Finding the strain along [1-100] under uniaxial stress that gives NbN (NiAs type) a chosen volume per atom

We vary the strain along [1-100] under uniaxial stress for NbN (NiAs type). The goal is a volume per atom of 10.48 Å³, within 0.01 Å³. The calculations use PBEsol in the unnamed plane-wave code. The calculations can be done only at -1.5, -0.75, 0, +0.75 and +1.5 %.

At 0 %, the first run gives 10.44 Å³. The result so far is too low. We know that stretching a crystal usually gives it more volume. So the next run uses +0.75 %. It gives 10.48 Å³. The result agrees with 10.48 Å³ within the tolerance. The search ends after two runs.